We seek the biaxial strain in the (001) plane at which the band gap of BeO (P4_2/mnm) reaches 9.81 eV within 0.03 eV, using calculations with G0W0@PBE in VASP. The calculations use structures previously relaxed with PBEsol. Calculations are available only at -2, -1, 0, +1 and +2 %.

Starting at -1 %, the result is 10.07 eV.

This is too high, and one run does not show which way to go, so a second run is made at +1 %. It gives 9.80 eV. This lies within tolerance, so the search stops after two runs.